## Target minimum direct gap of SrCaTi2O6 (Amm2): determination of the biaxial strain in the (001) plane

At which biaxial strain in the (001) plane does the minimum direct gap of SrCaTi2O6 (Amm2) reach 2.94 eV, within 0.01 eV? Calculations with r2SCAN in GPAW 26.7.0 answer this. Runs can be performed at -3, -2, -1 and 0 % and at no other setting.

At 0 %, the first result is 2.87 eV. The first run sat at one end of the settings and fell short of the target. Only one side is left to search, so -2 % comes next, with 3.03 eV. A straight line through the last two runs reaches the target at about -0.9 %. The nearest available setting, -1 %, gives 2.94 eV. The target 2.94 eV is met within the tolerance, which ends the search after three runs.